The aim here is to find the strain along [001] under uniaxial stress at which Ga3InSb4 (Pm) attains a density of 5.581 g/cm³, to within 0.007 g/cm³. The density is computed with PET-MAD-S 1.6 in UPET. No settings other than -4.5, -3, -1.5 and 0 % were considered in the runs.

A first calculation at -4.5 % gives a value of 5.671 g/cm³. The current value is too high, and the physics offers a clear guide here: stretching a crystal usually lowers its density. Following this, the search turns to -3 %, where the value is 5.626 g/cm³. A straight line through the last two runs reaches the target at about -1.5 %. The nearest available setting is -1.5 %, which gives 5.581 g/cm³. That result is close enough to the target, so no further runs are needed. In total the search took three runs.

The table below lists every run described above, in the order in which it was carried out.

| strain (%) | density (g/cm³) |
|---|---|
| -4.5 | 5.671 |
| -3 | 5.626 |
| -1.5 | 5.581 |